The search described below seeks the share of Se replaced by S at which Rb2Se (antifluorite) has a mean nearest-neighbour distance of 3.4334 Å, within 0.0060 Å, with every run done with PBE in VASP 6.6.1. Runs are available at 0, 25, 50, 75 and 100 % and at no other settings, which means the setting in question can only be one of these.

At 25 %, the first value obtained is 3.4547 Å. As the result is too high and the direction of change is not yet known, the next run is placed at 50 %, which yields 3.4344 Å. Since the value is within the tolerance, the search ends at this run, having used two runs in total.